### The volume per atom of LaAl3Au (I4mm) as a function of pressure

We searched for the pressure that brings the volume per atom of LaAl3Au (I4mm) to 20.25 Å³ within 0.06 Å³, calculating each setting with PBEsol in GPAW. Calculations are available only at 0, 1.5, 3 and 6 GPa, so the answer is limited to these settings.

The search began at 0 GPa, where the value is 20.53 Å³.

So far the result is too high. Because pressure lowers the volume per atom, the search continued with 1.5 GPa and obtained 20.21 Å³.

This lies within the tolerance around the target of 20.25 Å³, so the search ends after two runs.

Interpolated between the calculated points, the value would be exactly 20.25 Å³ at around 1.31 GPa.